**Searching crystals that contain magnesium for a given effective hole mass**

We seek, among 10 crystals that contain magnesium, one with an effective hole mass of 0.14 mₑ (tolerance 0.02 mₑ). Candidates are calculated one by one with PBE in GPAW with local orbitals. All structures were first relaxed using PBEsol.

From earlier calculations, the band gaps of the candidates are as follows.

<table>
<tr><th>candidate</th><th>band gap (eV)</th></tr>
<tr><td>MgZnHg2Se4 (I-42m)</td><td>0.37</td></tr>
<tr><td>Mg2ZnCdS4 (Pm)</td><td>2.11</td></tr>
<tr><td>MgAg2SnS4 (I-4)</td><td>0.75</td></tr>
<tr><td>Mg3Zn2CdS6 (P3m1)</td><td>1.99</td></tr>
<tr><td>Mg3Zn2CdSe6 (P3m1)</td><td>1.31</td></tr>
<tr><td>Mg3Zn2CdTe6 (P3m1)</td><td>1.21</td></tr>
<tr><td>MgZnHg2Se4 (C2)</td><td>0.34</td></tr>
<tr><td>MgZn2S3 (Imm2)</td><td>2.53</td></tr>
<tr><td>MgZn5O6 (Cm)</td><td>1.14</td></tr>
<tr><td>MgZnSe2 (P3m1)</td><td>1.69</td></tr>
</table>

In earlier results for crystals that contain magnesium, the band gap and effective hole mass mostly rise together, a larger band gap going with a larger effective hole mass. This shapes the choice.

Candidate 1 is Mg3Zn2CdS6, with an effective hole mass of 0.62 mₑ. Too high, so MgZnHg2Se4 (I-42m) is tried next, with its smaller band gap of 0.37 eV. Result: 0.13 mₑ. We have found the crystal matching 0.14 mₑ, after two runs.